**Tuning the volume per atom of Si3C (P3m1) through the biaxial strain in the (0001) plane**

The aim of this part of the work was to locate the biaxial strain in the (0001) plane for which the volume per atom of Si3C (P3m1) equals 14.6 Å³ within a tolerance of 0.1 Å³. The calculations were carried out with PBE in VASP 6.6.1. Since runs are possible only at -1.2, 0, +1.2 and +2.4 %, the answer is restricted to these values.

An initial calculation at +1.2 % yields 15.2 Å³. It is known that stretching a crystal usually gives it more volume. As the current result was too high, this pointed to 0 % as the next setting, and the run there gave 14.9 Å³. Drawing a straight line through the last two points suggests that the target is reached at roughly -1.2 %. At the nearest available setting, -1.2 %, the calculation yields 14.7 Å³. The result is thus within the tolerance, and the search concluded after three runs in total.